The question was at which biaxial strain in the (0001) plane the strain normal to the plane of YAlO3 (R-3c) reaches 1.0 %, within 0.1 %. We answered it with PBE calculations in ABINIT. Runs were only possible at -2, -1, +1 and +2 %.

The first run, at +2 %, gave -0.9 %. Because a crystal that is stretched in a plane usually gets thinner across it and the last result was too low, the next setting followed directly: +1 %. Its run gave -0.5 %.

From a linear estimate through the last two runs, the target lay at about -2.8 %. We ran the nearest available setting, -2 %, and got 1.0 %. With that, the target was met and the search was closed.